**Searching crystals that contain barium for a target band gap**

Among 13 crystals that contain barium, we look for one with a band gap of 2.4 eV, to within 0.1 eV. Candidates are calculated one after another with RPBE in SIESTA.

Table: mean nearest-neighbour distance for each candidate, taken from earlier calculations.

```json
[
  {"candidate": "Ba2AgAuBi2 (P-6m2)", "mean nearest-neighbour distance (Å)": 3.2111},
  {"candidate": "Ba2ZrHfO6 (Fm-3m)", "mean nearest-neighbour distance (Å)": 2.2988},
  {"candidate": "BaBiO3 (cubic perovskite)", "mean nearest-neighbour distance (Å)": 2.4269},
  {"candidate": "BaCu2As2 (C2/m)", "mean nearest-neighbour distance (Å)": 2.7298},
  {"candidate": "BaPbSO (R3m)", "mean nearest-neighbour distance (Å)": 2.8008},
  {"candidate": "Cs2BaTiS4 (P-3m1)", "mean nearest-neighbour distance (Å)": 3.0095},
  {"candidate": "Ba2I2O (Cmmm)", "mean nearest-neighbour distance (Å)": 3.1153},
  {"candidate": "Ba2AgAuBi2 (P-3m1)", "mean nearest-neighbour distance (Å)": 3.2073},
  {"candidate": "BaSrHfTiO6 (F-43m)", "mean nearest-neighbour distance (Å)": 2.1953},
  {"candidate": "BaSrZr2O6 (Amm2)", "mean nearest-neighbour distance (Å)": 2.2549},
  {"candidate": "Ba2HfTiO6 (Fm-3m)", "mean nearest-neighbour distance (Å)": 2.2147},
  {"candidate": "Ba3In2Sb4 (C2/m)", "mean nearest-neighbour distance (Å)": 3.1885},
  {"candidate": "BaSrZrHfO6 (P2/m)", "mean nearest-neighbour distance (Å)": 2.2575}
]
```

Among crystals that contain barium, a larger mean nearest-neighbour distance mostly goes with a smaller band gap, as earlier results show. The search uses this to pick candidates.

Starting with Ba2AgAuBi2 (P-6m2), the band gap comes out as 0.0 eV. The value falls short of the target. A crystal with a smaller mean nearest-neighbour distance is next, BaBiO3 with 2.4269 Å, and it gives 0.0 eV. Below the target: the next choice is BaSrHfTiO6, with a smaller mean nearest-neighbour distance of 2.1953 Å, giving 2.4 eV. Its value matches the target of 2.4 eV within the tolerance, so this is the crystal we were looking for.